## Selection by formation energy among crystals that contain germanium

Of 10 crystals that contain germanium, the one whose formation energy equals -0.502 eV/atom to within 0.090 eV/atom is to be identified. Calculations are done singly, with MACE-MPA-0+D3(BJ) using MACE. The mean nearest-neighbour distance of each candidate is known from earlier calculations and is listed below.

| candidate | structure | mean nearest-neighbour distance (Å) |
|---|---|---|
| HfMnIrGe | F-43m | 2.69 |
| Ti2GeO6 | C222 | 1.78 |
| Mg3ZnSiGeO8 | P3m1 | 1.81 |
| Hf3Ge3N4O6 | Amm2 | 1.95 |
| Si2GeSn3N8 | Pm | 1.83 |
| ZrMnIrGe | F-43m | 2.71 |
| La2GeBr2 | R-3m | 3.06 |
| Co2SiGe | P2_1 | 2.32 |
| HfIn4Si2GeO14 | Cm | 1.80 |
| Zr3GeO8 | Cmmm | 2.00 |

Earlier results for crystals that contain germanium show that those with a larger mean nearest-neighbour distance mostly have a higher formation energy. This trend guides the choice of candidates here.

First, HfIn4Si2GeO14 was calculated, giving -2.361 eV/atom. The result falls short of the target. The next candidate is therefore HfMnIrGe, whose mean nearest-neighbour distance is larger at 2.69 Å. Its result was -0.444 eV/atom. The result matches the target of -0.502 eV/atom, so this is the crystal that was looked for. The search took two runs.